**Search over biaxial strain in its plane for a target mean nearest-neighbour distance of AlN (single layer)**

Calculations with PBE, performed in SIESTA 5.4.2, were used to establish at which biaxial strain in its plane the mean nearest-neighbour distance of AlN (single layer) came to 1.85 Å within a tolerance of 0.01 Å. No settings other than -1.6, -0.8, 0, +0.8 and +1.6 % could be used for the runs.

A first calculation was carried out at 0 % and gave 1.82 Å. The current value was too low, and because stretching a crystal usually moves its atoms apart, the search turned to the side this implied. At +1.6 % the result was 1.85 Å. This value satisfied the tolerance set for the target, and the search finished after two runs in total.